Silver-doped crystals screened by change in volume per atom

Of 12 silver-doped crystals, one with a change in volume per atom of 0.70 %, within 0.10 %, is sought. Each candidate is calculated in turn with PET-OMat-S in UPET.

Earlier calculations give the following values of distance to the site's neighbours for the candidates.

| candidate | crystal structure | defect | mean distance to neighbours (Å) |
|---|---|---|---|
| MgPbSe2 | R-3m | Ag-doped, cell of 28 atoms | 2.891 |
| In2FeS4 | spinel | Ag-doped, cell of 28 atoms | 2.516 |
| CoRh | R-3m | Ag-doped, cell of 32 atoms | 2.679 |
| Ti2VPt | Heusler | Ag-doped, cell of 32 atoms | 2.746 |
| SrF2 | fluorite | Ag-doped, cell of 24 atoms | 2.486 |
| Mg3Zn2O5 | C2/m | Ag-doped, cell of 30 atoms | 2.290 |
| MgIn2 | I4/mmm | Ag-doped, cell of 27 atoms | 3.201 |
| CaCdAu2 | Heusler | Ag-doped, cell of 32 atoms | 3.081 |
| MgZnO2 | P-4m2 | Ag-doped, cell of 32 atoms | 2.254 |
| MgTiB2O6 | R-3 | Ag-doped, cell of 40 atoms | 2.298 |
| Fe6PdPt | P4/mmm | Ag-doped, cell of 32 atoms | 2.662 |
| Cu | fcc | Ag-doped, cell of 27 atoms | 2.614 |

Earlier results for silver-doped crystals show that those with a larger distance to the site's neighbours mostly have a smaller change in volume per atom. This guides the choice among the candidates.

Run 1, Ag-doped Cu: 2.01 %.

Above the target, so the choice moves to a larger distance to the site's neighbours. Ag-doped MgPbSe2 (2.891 Å) gives 0.31 %.

A straight line through the last two results puts the target at a distance to the site's neighbours of about 2.827 Å. Nearest among those left: Ag-doped Ti2VPt (2.746 Å), which gives 0.66 %.

The target is 0.70 %, and this crystal meets it. Total: three runs.